The biaxial strain in the (0001) plane at which SiGeSn2 (P3m1) attains a mean nearest-neighbour distance of 2.6194 Å, within 0.0010 Å, is sought through calculations with PET-OMAD-S in UPET 0.3.1. The computed data cover only the settings -0.75, 0, +0.75 and +1.5 %.

Run one, at +1.5 %, gives 2.6259 Å.

It is known that stretching a crystal usually moves its atoms apart. As the value obtained so far is too high, 0 % is chosen next and yields 2.6115 Å.

A linear estimate places the target at about +0.82 %. The run at the nearest setting, +0.75 %, yields 2.6190 Å.

The result matches the target of 2.6194 Å within the tolerance, so the search ends after three runs.